## Searching crystals of space group P-4m2 that contain sulfur for a wanted maximum zone-centre phonon frequency without LO shift

Among 14 crystals of space group P-4m2 that contain sulfur, which one reaches a maximum zone-centre phonon frequency without LO shift of 552.6 cm⁻¹, within 10.0 cm⁻¹? We calculate the maximum zone-centre phonon frequency without LO shift with PBE in VASP, candidate by candidate. The volume per atom of every candidate is known from earlier calculations. Here they are.

| candidate | volume per atom (Å³) |
|---|---|
| Be2TeS | 18.4 |
| CdCuS2 | 21.7 |
| Hg2TeS | 31.8 |
| Hg2SeS | 28.9 |
| Pb2TeS | 42.3 |
| ZnBeS2 | 17.2 |
| ZnHgTeS | 28.0 |
| Zn2TeS | 24.6 |
| Zn2SeS | 21.8 |
| MgCuS2 | 20.5 |
| Mg4Te3S | 31.2 |
| ZrHfS4 | 20.6 |
| Mg2TeS | 28.2 |
| CdZnS2 | 23.0 |

The trend holds within crystals of space group P-4m2 that contain sulfur. Earlier results link a larger volume per atom to a lower maximum zone-centre phonon frequency without LO shift in most cases. So the volume per atom guides the choice.

Starting with Mg4Te3S, we obtain 305.9 cm⁻¹. We are below the target. We pick a crystal with a smaller volume per atom. That is ZnBeS2, with 17.2 Å³, and it gives 549.6 cm⁻¹. That crystal meets the target of 552.6 cm⁻¹. The search ends after two runs.